VASP 6.6.1 calculations with PBEsol guide the search. The target is a density of 6.80 g/cm³ for GePb2S3 (P-3m1), within 0.02 g/cm³. We vary the biaxial strain in the (0001) plane. Our data set gives results at -2.4, -1.2, 0, +1.2 and +2.4 % only.

Run one uses 0 % and yields 6.91 g/cm³. Our current result is too high. Because stretching a crystal usually lowers its density, we choose +2.4 % next. That run gives 6.75 g/cm³.

A straight line through the last two runs reaches the target at about +1.7 %. The nearest available setting is +1.2 %. It gives 6.83 g/cm³. No setting meets the target of 6.80 g/cm³. The settings +1.2 % and +2.4 % are neighbours, and the target lies between their results. Neither result falls within the tolerance. The closest is +1.2 %, with 6.83 g/cm³. A straight line between the two results reaches 6.80 g/cm³ at about +1.7 %.